At which biaxial strain in the (001) plane does the volume per atom of MnZnTe2 (P-4m2) come to 28.72 Å³, within 0.03 Å³? This was determined from PBEsol calculations in VASP. Calculations can be carried out at -1.5, -0.75, 0, +0.75 and +1.5 % only.

A first calculation was made at 0 %, giving 28.42 Å³. The value so far is too low. Since stretching a crystal usually gives it more volume, the next run uses +1.5 %, which gives 28.73 Å³. That lies within the tolerance, and no further runs were needed. An interpolation between the calculated points places exactly 28.72 Å³ at roughly +1.452 %.